For MnCoAs2 (Pmn2_1), I searched for the pressure that sets its lattice parameter a to 3.392 Å, within 0.010 Å, using MACE-MPA-0 in MACE. The settings available to me were limited to 0, 4, 8, 12 and 16 GPa.

I began with 0 GPa, which gives 3.517 Å. So far the value was too high. It is well established that pressure usually shortens the lattice parameters, so the next setting to try was 8 GPa, and it gave 3.395 Å. Since this is within the tolerance, there was no need for another run.